Picking a candidate from films with (11-20) faces by surface energy

This memo tracks a search through 11 films with (11-20) faces for a surface energy of 1.1 J/m², within 0.1 J/m². Each candidate is run separately with PET-OMAD-S in UPET 0.3.1. From earlier calculations, the candidates have the following values of mean nearest-neighbour distance:

| candidate | crystal structure | film | mean nearest-neighbour distance (Å) |
|---|---|---|---|
| CdPbTeSe(11-20) | R3m | 8.5 Å | 2.73 |
| LiTaO3(11-20) | R3c | 10.4 Å | 1.89 |
| LaYO3(11-20) | P-3m1 | 5.7 Å | 2.23 |
| MoSiC2(11-20) | R3m | 9.3 Å | 1.88 |
| Ti4C3N(11-20) | R-3m | 6.0 Å | 1.98 |
| SnPb4Te4Se(11-20) | R3m | 4.6 Å | 2.94 |
| GaInAs2(11-20) | R3m | 12.5 Å | 2.49 |
| Cd2TeSe(11-20) | P3m1 | 4.4 Å | 2.62 |
| BaSrPI(11-20) | R3m | 9.2 Å | 3.04 |
| InN(11-20) | wurtzite | 7.2 Å | 2.10 |
| BaAgBi(11-20) | P6_3/mmc | 9.8 Å | 3.00 |

Within films with (11-20) faces, the surface energy is mostly lower when the mean nearest-neighbour distance is larger, based on earlier results. We lean on that here.

For the first candidate, BaSrPI(11-20), the surface energy is 0.5 J/m².

Too low. Next is CdPbTeSe(11-20), whose mean nearest-neighbour distance is smaller at 2.73 Å, and it gives 0.3 J/m².

Against the rule of thumb, CdPbTeSe(11-20) ends up further from the target. Mean nearest-neighbour distance is only part of the picture, so the search goes on. Since the value is too low, we try GaInAs2(11-20), which has a smaller mean nearest-neighbour distance of 2.49 Å. Result: 0.5 J/m².

The result is below target, so a smaller mean nearest-neighbour distance is called for. LaYO3(11-20) has 2.23 Å and comes out at 1.1 J/m².

The search is done, since this crystal is the match. Total: four runs.